The question was what number of layers brings the band gap of ZrSe2 (CdI2 type) to 0.266 eV, give or take 0.009 eV. I searched for the answer with PBEsol in SIESTA 5.4.2. I should mention that the geometries were relaxed beforehand with PBE+D3(BJ). The settings available to me are 1, 2, 3 and 4 layers, and nothing in between.

My first run, at 1 layer, gave 0.374 eV. The value from my first run was too high, and that run had used the last setting available in that direction. That left one side only, so I tried 2 layers and got 0.266 eV. This meets the target of 0.266 eV within the tolerance, and I ended the search after two runs.